Which of 11 films with (001) faces has a net spin moment per atom of 0.31 μB, within 0.03 μB? We calculate the net spin moment per atom one candidate at a time with PBEsol in SIESTA 5.4.2.

From earlier calculations, the density of states near the Fermi level of each candidate is already known:

| candidate | crystal structure | film | DOS within 0.2 eV of the Fermi level (states/eV per atom) |
|---|---|---|---|
| Ni2PdPt(001) | – | 9 Å, Pt at the surface | 1.5 |
| Co2Ni2CuPt(001) | – | 10 Å, Cu at the surface | 1.1 |
| NbVSe4(001) | P2_1/c | 8.6 Å | 0.5 |
| CoS2(001) | Pa-3 | 10.8 Å | 0.5 |
| Fe2CoNi(001) | Cmcm | 8.1 Å | 0.8 |
| CoCu2(001) | – | 11 Å, Cu at the surface | 0.9 |
| MoO2(001) | P4_2/mnm | 6.3 Å | 0.3 |
| CoCu(001) | P2/m | 22.3 Å | 0.9 |
| Ta2FeNiB4(001) | – | 8 Å, Fe at the surface | 0.5 |
| Co2Si(001) | Pnma | 10.5 Å | 1.0 |
| CrCoSi2(001) | P2_1 | 13.6 Å | 0.7 |

Among films with (001) faces, a higher density of states near the Fermi level has mostly gone with a larger net spin moment per atom in earlier results, and this guides which candidate we try.

We start with MoO2(001). Its net spin moment per atom comes out as 0.00 μB.

Because the result is too low, NbVSe4(001) is calculated next. Its density of states near the Fermi level of 0.5 states/eV per atom is higher, and it yields 0.04 μB.

That's too low, so next is a crystal with a higher density of states near the Fermi level: CrCoSi2(001), at 0.7 states/eV per atom. It gives 0.33 μB.

The value is within the tolerance, so the search ends with this crystal after three runs.